**Which biaxial strain in the (001) plane gives Fe14CoNi (Cmmm) the wanted maximum atomic spin moment**

The task is to find the biaxial strain in the (001) plane at which Fe14CoNi (Cmmm) has a maximum atomic spin moment of 2.44 μB, to within 0.01 μB. The calculations use PBEsol in VASP. Only the settings -1, 0, +1 and +2 % are available for runs.

A first run at 0 % returns 2.40 μB.

The result falls short of the target. A second run at −1 % is needed to see the trend, and it yields 2.38 μB.

Fitting a straight line to the last two results puts the target near +2.0 %. The run at +2 %, the nearest setting, gives 2.47 μB.

The linear estimate from the last two runs is about +1.0 %. We use the closest setting, +1 %, and get 2.43 μB.

The result lies within the tolerance, and the target of 2.44 μB is met after four runs.